To identify, among 14 crystals of space group I-4m2, a crystal with a band gap of 3.60 eV to within 0.10 eV, HSE06 calculations in VASP 6.6.1 are carried out for one candidate after another. The crystal structures had previously been relaxed with PBEsol.

For each candidate, the mean atomic mass is available beforehand, as shown below.

| candidate | mean atomic mass (u) |
|---|---|
| TiGeO4 | 30.75 |
| Al2InSb2As | 81.20 |
| Y2VPO8 | 32.31 |
| Mg5TeS4 | 37.74 |
| Cd2HgTe2Se | 126.60 |
| Al2InAsP2 | 50.94 |
| SnSiO4 | 35.13 |
| TiSnO4 | 38.43 |
| TiSiO4 | 23.32 |
| Cd5SeS4 | 76.93 |
| Cu2AgI3 | 102.61 |
| Ga3SbP2 | 65.48 |
| GeBiSbSe4 | 102.75 |
| Ga2InP3 | 57.86 |

The choice is guided by earlier results for crystals of space group I-4m2, in which the band gap is mostly smaller where the mean atomic mass is higher.

1. For GeBiSbSe4, the first crystal calculated, the band gap is 0.00 eV.
2. This is too low, so a crystal with a lower mean atomic mass is taken next: TiSiO4, whose mean atomic mass is 23.32 u. It gives 3.62 eV.

The target of 3.60 eV is matched to within the tolerance, and the search among the crystals stops here.